Setting the lattice parameter a of AlFe (CsCl type) through the pressure

Here is the question. At which pressure does the lattice parameter a of AlFe (CsCl type) reach 2.8693 Å, within 0.0020 Å? We answer it with CHGNet 0.3.0 calculations in the chgnet package. There are runs at 0, 2.5, 5 and 7.5 GPa. Those are the only settings we can use.

Start with 2.5 GPa. The value comes out at 2.8525 Å. Right now we are too low. From physics, pressure usually shortens the lattice parameters. So the next run should use 0 GPa. That run gives 2.8704 Å. This is close enough to 2.8693 Å. We are done, after two runs.